Runs with PBE in GPAW with local orbitals are to find the strain along the line at right angles to a shortest lattice vector under uniaxial stress at which the electron affinity of PtSe2 (single layer) is 4.27 eV, within 0.01 eV. Before these runs, each structure was relaxed with PBEsol. Choice of setting is restricted to -2.4, 0, +1.2 and +2.4 %.

Run 1, at 0 %, gives 4.21 eV. Too low. A second run at -2.4 % shows which way to go. It gives 4.18 eV. Away from the target. Switching to the other side, +1.2 % gives 4.24 eV. A straight line through the last two runs reaches the target near +3.0 %. The nearest available setting is +2.4 %, which gives 4.27 eV. That meets the target of 4.27 eV within tolerance after four runs. Search complete.

Below is every run from this text, in run order.

| strain (%) | electron affinity (eV) |
|---|---|
| 0 | 4.21 |
| -2.4 | 4.18 |
| 1.2 | 4.24 |
| 2.4 | 4.27 |